This brief looks for the biaxial strain in the (100) plane at which NiPtGe2 (Pm) has a volume per atom of 14.422 Å³, to within 0.030 Å³. The calculations use PBEsol and are run with VASP. For reference, the available settings are -2.4, -1.2, 0, +1.2 and +2.4 %, and no others.

Starting at 0 %, the calculation gives 14.704 Å³. So far the result is too high, and stretching a crystal usually gives it more volume. The search therefore continues with −1.2 %, and the value becomes 14.558 Å³.

A linear estimate from the last two runs puts the target near −2.3 %. The closest setting that can be used is −2.4 %, and it gives 14.417 Å³. With this, the target of 14.422 Å³ is reached within the tolerance, and no further runs are needed.